For ScSbSe3 (single layer), the biaxial strain in its plane giving a minimum direct gap of 1.384 eV within 0.004 eV is sought through PBEsol calculations in FLEUR. The structures used here come from relaxations with r2SCAN. Runs are available at -0.8, 0, +0.8 and +1.6 % and at no intermediate values.

Starting from +1.6 %, the result is 1.326 eV. Here the first setting, taken from one end of the range, gave too low a result. Consequently, the search moves to +0.8 %, which gives 1.355 eV. From a straight line through the two latest results, the target lies near 0.00 %. We use 0 %, the closest setting, and obtain 1.384 eV. This lies within the tolerance of the target, so the search ends after three runs.